The biaxial strain in the (0001) plane at which the in-plane stress of Na3Sb (P6_3/mmc) reaches -0.58 GPa within 0.10 GPa is sought. It is determined by r2SCAN calculations with VASP. Calculations can be carried out only at -2, -1, +1 and +2 %.

The first run, at +2 %, gives 1.04 GPa. It is known that more stretching needs more tensile stress. With the current value too high, +1 % was therefore chosen next, and 0.52 GPa was obtained.

A linear estimate from the last two runs puts the target near -1.1 %. At -1 %, the closest setting available, -0.62 GPa is obtained. This result lies within the tolerance of the target value, so no further runs were made.

A complete list of the runs, in chronological order, is given below.

| strain (%) | in-plane stress (GPa) |
|---|---|
| 2 | 1.04 |
| 1 | 0.52 |
| -1 | -0.62 |